Calculations with SevenNet-l3i5, run in SevenNet, are used to find the share of P replaced by As at which AlGa2In2P5 (Cm) has a maximum zone-centre vibration frequency of 408 cm⁻¹ to within 4 cm⁻¹. Calculations are restricted to 0, 40, 60, 80 and 100 %, with no values in between.

A first run at 60 % yields 386 cm⁻¹. This lies below the target, and one point gives no direction. A second run at 80 % returns 341 cm⁻¹. That moved away from the target. Going the other way, to 40 %, gives 398 cm⁻¹. Not yet far enough, so the search continues to 0 %, which gives 408 cm⁻¹. This is within the tolerance, so the search ends.